## Tuning the band gap of CuI (zinc blende) by pressure

We looked for the pressure at which the band gap of CuI (zinc blende) comes to 1.25 eV, allowing a tolerance of 0.01 eV. Each run used PBEsol in VASP. Bear in mind that we can only look at 0, 0.5, 1 and 2 GPa, since those are the settings for which runs can be done here.

A first calculation at 0 GPa yields 1.19 eV. The first run sat at one end of the available settings and its value came out too low. That leaves only the settings on one side, so the next run uses 1 GPa, which gives 1.25 eV. That is close enough to the target of 1.25 eV, and the search ends.